Finding the pressure that gives NbSnS2 (P6_3/mmc) a specified lattice parameter c

For NbSnS2 (P6_3/mmc), the pressure is sought at which the lattice parameter c equals 17.234 Å within a tolerance of 0.020 Å. The calculations are done with PBEsol in VASP. Calculations can be carried out only at the following settings: 0, 1.5, 3, 4.5 and 6 GPa.

A first run is made at 0 GPa. It gives 17.315 Å. With the value too high, the choice of the next setting follows from physics: pressure usually shortens the lattice parameters. The run at 3 GPa gives 17.148 Å. Drawing a straight line through the last two points puts the target near 1.5 GPa. The next run is therefore made at 1.5 GPa, the nearest available setting, and gives 17.228 Å. The result agrees with the target of 17.234 Å within the tolerance, so the search is complete after three runs.